The question addressed here is what pressure gives MgZnCdO3 (Cm) a lattice parameter a of 11.152 Å, to within 0.020 Å. Each step is a calculation with MACE-MPA-0, carried out in MACE. The available settings are limited to 0, 4, 8 and 12 GPa.

The search begins at 0 GPa, which yields 11.269 Å. The value so far is too high. Since pressure usually shortens the lattice parameters, the next run used 8 GPa, which gave 11.035 Å.

A straight line through the last two runs reaches the target at about 4.0 GPa. The nearest available setting is 4 GPa, which gives 11.141 Å. That lies close enough to 11.152 Å, and the search stops after three runs.